Which of 9 aluminium-doped crystals has a substitution energy of -2.82 eV, to within 0.07 eV? The substitution energy is calculated for one candidate after another with r2SCAN in the unnamed code.

From earlier calculations, change in volume per atom is already known for each candidate:

| candidate | crystal structure | defect | change in volume (%) |
|---|---|---|---|
| Co | hcp | Al-doped, cell of 36 atoms | 1.04 |
| Nb | bcc | Al-doped, cell of 32 atoms | -0.59 |
| Si3Ge2SnC2 | P3m1 | Al-doped, cell of 32 atoms | 0.12 |
| CoPtO2 | R-3m | Al-doped, cell of 28 atoms | -0.56 |
| MgZnSiO4 | Imma | Al-doped, cell of 56 atoms | 0.26 |
| GaFeCo2 | Heusler | Al-doped, cell of 32 atoms | -0.07 |
| Si5Ge5SnC | Pm | Al-doped, cell of 24 atoms | 0.25 |
| TaSn2 | I4/mcm | Al-doped, cell of 24 atoms | 0.65 |
| Sc2GeTe4 | I-4m2 | Al-doped, cell of 35 atoms | -0.42 |

Guiding the choice is a rule from earlier results for aluminium-doped crystals: a larger change in volume per atom mostly comes with a higher substitution energy.

The first candidate is Al-doped Si3Ge2SnC2, with a substitution energy of -1.60 eV. Since the result is above the target, Al-doped CoPtO2 is chosen next for its smaller change in volume per atom of -0.56 %. Its result is -2.85 eV. The target is reached with Al-doped CoPtO2, at -2.85 eV. In total, two runs were needed.